# Adjusting strain along [11-20] under uniaxial stress to reach a target volume per atom in LaYAl2O6 (R32)

At which strain along [11-20] under uniaxial stress does the volume per atom of LaYAl2O6 (R32) reach 10.643 Å³, within 0.010 Å³? We answer this with calculations using PET-MAD-S 1.6+D3(BJ) in UPET. Only the following settings can be used in a run: 0, +1.2, +2.4 and +3.6 %.

Starting at 0 %, the calculation gives 10.412 Å³. The next run uses +1.2 % and gives 10.498 Å³. This choice follows from two facts: the value so far is too low, and stretching a crystal usually gives it more volume. A linear estimate from the last two runs puts the target near +3.2 %. We use the closest available setting, +3.6 %. It gives 10.649 Å³. This is within the tolerance, so the search ends.

The following table summarizes every run above, listed in the sequence in which it was done.

| strain (%) | volume per atom (Å³) |
|---|---|
| 0 | 10.412 |
| 1.2 | 10.498 |
| 3.6 | 10.649 |